The task is to find the share of Ge replaced by Pt that puts the gap between filled and empty levels of GeSe (Pnma) at 0.025 eV, with a tolerance of 0.070 eV. We calculate with HSE06, using VASP. The geometries come from an earlier relaxation with r2SCAN+rVV10, not from the method used for the values. The available settings are 0, 6.25, 12.5 and 25 %. There are no runs at any other setting.

The first calculation, at 12.5 %, yields 0.974 eV. Too high, and one run alone gives no direction. At 0 % the result is 1.372 eV. The step went the wrong way, so we switch sides to 25 %. It gives 0.000 eV. That meets the target of 0.025 eV within the tolerance, which ends the search.